# Finding the biaxial strain in the (0001) plane that gives Ba2TeS (R-3m) the minimum direct gap we want

At which biaxial strain in the (0001) plane does Ba2TeS (R-3m) reach a minimum direct gap of 2.35 eV, within 0.01 eV? We answer that by running r2SCAN calculations in GPAW. The runs are limited to -1.5, -0.75, 0, +0.75 and +1.5 %, with nothing in between.

At 0 %, the result is 2.27 eV. We're under the target. To see which way things go, we try +0.75 %, and that gives 2.31 eV.

The linear estimate from the last two runs puts the target at about +1.50 %. At +1.5 %, the nearest option, we get 2.35 eV. That lands inside the tolerance around the target of 2.35 eV, so we stop.